Using LDA in SIESTA, we search for the strain along [1-100] under uniaxial stress at which Cd2PI (R3m) has a volume per atom of 29.559 Å³, to within 0.010 Å³. Calculations are available only at 0, +1, +2 and +3 %.

The calculation at 0 %, the starting point, gives 29.464 Å³.

It is known that stretching a crystal usually gives it more volume. As the result was too low, the search moved to +1 % and obtained 29.561 Å³.

With this, the search for 29.559 Å³ is complete after two runs.

An interpolation between the runs puts the setting for exactly 29.559 Å³ at about +0.98 %.